**Screening crystals of two elements for a target elastic constant C12**

Among 16 crystals of two elements, I looked for one with an elastic constant C12 of 119 GPa within 5 GPa, calculating the elastic constant C12 with optB86b-vdW in VASP for one candidate at a time. The following table gives the previously calculated mean nearest-neighbour distance for each candidate.

| candidate | mean nearest-neighbour distance (Å) |
|---|---|
| InN (rock salt) | 2.34 |
| WTe2 (P6_3/mmc) | 2.74 |
| PtSn2 (fluorite) | 2.82 |
| NbIr (P4/mmm) | 2.80 |
| CaPd (CsCl type) | 3.02 |
| FeNi3 (Cu3Au type) | 2.48 |
| AlCo (CsCl type) | 2.46 |
| Rh2As (antifluorite) | 2.47 |
| TaGe (rock salt) | 2.62 |
| YAs (rock salt) | 2.90 |
| Al2Ni (antifluorite) | 2.45 |
| PbS (rock salt) | 2.98 |
| SnBi (rock salt) | 3.16 |
| WS2 (P6_3/mmc) | 2.42 |
| ZnO (wurtzite) | 1.99 |
| ThBi (CsCl type) | 3.39 |

The choice of candidates was guided by earlier results for crystals of two elements, in which a larger mean nearest-neighbour distance was mostly accompanied by a lower elastic constant C12.

My first calculation was for ThBi, giving 64 GPa. The result lies below the target, which calls for a smaller mean nearest-neighbour distance. I took PbS, at 2.98 Å, and its calculation gave 15 GPa. The calculation for PbS departs from the rule of thumb, moving away from the target. Other factors besides the mean nearest-neighbour distance evidently play a role. I proceeded with the search. Since the result is below the target, the next candidate was InN, with a smaller mean nearest-neighbour distance of 2.34 Å. This gave 117 GPa. This crystal is therefore the one I was looking for.